Search over shear strain between [010] and [100] for PbSO3 (P2_1/m). Target effective hole mass: 2.24 mₑ ± 0.01 mₑ. Method r2SCAN, program VASP 6.6.1. Only 0, +1.2, +2.4 and +3.6 % are open for calculation.

Starting at 0 %: 2.48 mₑ. Too high on the first run, which already used an extreme setting. The search can only continue on the opposite side. +1.2 % gives 2.45 mₑ. Right direction, not far enough. Next run at +3.6 %: 2.24 mₑ. This result is close enough to 2.24 mₑ, and the search ends.